The search covers 15 crystals of three elements and seeks a band gap of 2.82 eV, within 0.20 eV. Each step is one HSE06@PBE calculation in GPAW 26.7.0. Before these calculations, each structure was relaxed with r2SCAN.

For all candidates, the mean atomic mass is already available:

\begin{tabular}{lr}
\hline
candidate & mean atomic mass (u) \\
\hline
Rb2SnBr6 (Fm-3m) & 85.5 \\
LuAl3O6 (R3) & 35.2 \\
Ag3AsO3 (R3c) & 63.8 \\
LaLuO3 (C2/m) & 72.4 \\
ZnIn2Te4 (I-42m) & 115.1 \\
Li2Ta4O11 (R-3c) & 53.7 \\
KS3Br (R3m) & 43.0 \\
NaAlF4 (Cmcm) & 21.0 \\
Rb2TeCl6 (Fm-3m) & 56.8 \\
GaAgSe2 (I-42d) & 83.9 \\
Zn5Te2Se3 (Imm2) & 81.9 \\
CaSiO3 (R-3c) & 23.2 \\
ZnHgS2 (R3m) & 82.5 \\
Na2SeO4 (Cmcm) & 27.0 \\
LuTaO4 (Pc) & 70.0 \\
\hline
\end{tabular}

Earlier results for crystals of three elements show that those with a higher mean atomic mass mostly have a smaller band gap. This guides the choice.

GaAgSe2 is calculated first and gives 1.31 eV. Since the value is too low, the next candidate has a lower mean atomic mass: Ag3AsO3, with 63.8 u. Result: 2.80 eV. This is the crystal sought, and the search stops here after two runs.